Tuning the band gap of Ag2S (Cmcm) by biaxial strain in the (001) plane

For Ag2S (Cmcm), we look for the biaxial strain in the (001) plane that gives a band gap of 1.106 eV, accepting a deviation of 0.004 eV. The runs are done with Elk 10.4.9 at the PBE level. The calculations used structures that had first been relaxed with PBEsol. The runs can only be carried out at the following settings: -1.5, -1, -0.5 and 0 %.

The starting point is 0 %, with a result of 1.049 eV. We started at the edge of the range of settings, and the value obtained there falls short of the target. This leaves only one side open. The second step therefore takes -1 %, and the calculation returns 1.108 eV. That is close enough to the target, and no further run is needed. For reference, interpolation between the runs gives about -0.966 % for exactly 1.106 eV.